## Cs2YAsSe (P-6m2): density against biaxial strain in the (0001) plane

At what biaxial strain in the (0001) plane does the density of Cs2YAsSe (P-6m2) reach 4.31 g/cm³, within 0.01 g/cm³? To be settled by LDA calculations in GPAW. Calculations are limited to the settings -1, 0, +1 and +2 %.

First run at 0 %: 4.29 g/cm³. −1 % next, because the value is too low and stretching a crystal usually lowers its density. Result: 4.35 g/cm³. Search ended without a match. The target (4.31 g/cm³) falls between the results for −1 % and 0 %, which are adjacent settings, yet both are outside tolerance. 0 % comes nearest with 4.29 g/cm³. Linear interpolation puts the target at roughly −0.3 %.